At which biaxial strain in the (001) plane does the volume per atom of LiAg3 (I4/mmm) reach 16.14 Å³, within 0.01 Å³? Calculations with PBEsol in ABINIT answer this. Each run must use one of the following settings: 0, +0.5, +1 and +1.5 %.

Run 1 at 0 %: 16.04 Å³. So far the value is too low. Given that stretching a crystal usually gives it more volume, +0.5 % is run next and produces 16.10 Å³. Drawing a straight line through the last two runs puts the target at about +0.83 %. The run at +1 %, nearest to it, gives 16.14 Å³. The result lies within the tolerance of the target, and the search stops after three runs.